Among 10 crystals that contain fluorine, we seek one whose minimum direct gap equals 3.519 eV within 0.200 eV. The minimum direct gap is computed with PBE in FLEUR, for a single candidate per run. All structures come from a preceding relaxation carried out with PBEsol.

Before the search, the mean atomic mass of each candidate is available. The values are these:

<table>
<tr><th>candidate</th><th>structure</th><th>mean atomic mass (u)</th></tr>
<tr><td>CdF2</td><td>fluorite</td><td>50.1</td></tr>
<tr><td>IrF3</td><td>R-3c</td><td>62.3</td></tr>
<tr><td>BaZnF4</td><td>R-3m</td><td>46.5</td></tr>
<tr><td>CsCdF3</td><td>cubic perovskite</td><td>60.5</td></tr>
<tr><td>LiNbF6</td><td>R-3</td><td>26.7</td></tr>
<tr><td>SrPbF4</td><td>R-3m</td><td>61.8</td></tr>
<tr><td>RbKMg2F6</td><td>P4/mmm</td><td>28.7</td></tr>
<tr><td>CaIF</td><td>P4/nmm</td><td>62.0</td></tr>
<tr><td>Na2YSe2F</td><td>Cmmm</td><td>52.0</td></tr>
<tr><td>BeCdF4</td><td>Cmmm</td><td>32.9</td></tr>
</table>

For crystals that contain fluorine, earlier results indicate that the minimum direct gap is mostly smaller when the mean atomic mass is higher. The next candidate is chosen with this in mind. We begin with IrF3. Result: 1.311 eV. That is too low, so a crystal with a lower mean atomic mass is next: BaZnF4, with a mean atomic mass of 46.5 u. It gives 4.465 eV. From a linear estimate through the two most recent results, the target should lie at a mean atomic mass of about 51.2 u. The next candidate is Na2YSe2F, with 52.0 u, and it gives 1.601 eV. A straight line through the last two results puts the target at a mean atomic mass of about 48.3 u. Of the remaining candidates, CdF2 (50.1 u) comes nearest. It gives 3.607 eV. This crystal is therefore the one we were looking for, and the search ends after four runs.